The task is to find, among 10 crystals that contain tantalum, one whose volume per atom is 11.971 Å³, within 0.100 Å³. Candidates are calculated one after another with PBEsol in VASP.

The mean atomic mass of each candidate is already known and listed below:

| candidate | structure | mean atomic mass (u) |
|---|---|---|
| Na2SrTa2Te7 | I4/mmm | 115.72 |
| TaAlCo | Cmmm | 88.95 |
| TaO2F | P4/mmm | 57.99 |
| Ta2Al3Pt | R-3m | 106.32 |
| TaAgO3 | R3c | 67.36 |
| TaVP2O10 | Cm | 32.42 |
| ZrTaMoSi6 | P2 | 59.63 |
| TiTaC2 | P-4m2 | 63.21 |
| Ta3W2Si2C3 | R3m | 100.27 |
| K3TaNb2O9 | Cmmm | 41.87 |

Among crystals that contain tantalum, a higher mean atomic mass has mostly gone with a larger volume per atom in earlier results, and this guides which candidate we try.

1. The first candidate is TaAlCo, with a volume per atom of 13.929 Å³.
2. That result is too high, so a crystal with a lower mean atomic mass comes next: TaAgO3, whose mean atomic mass is 67.36 u. It gives 11.962 Å³.

At 11.962 Å³, the result for TaAgO3 meets the target of 11.971 Å³. In total we needed two runs.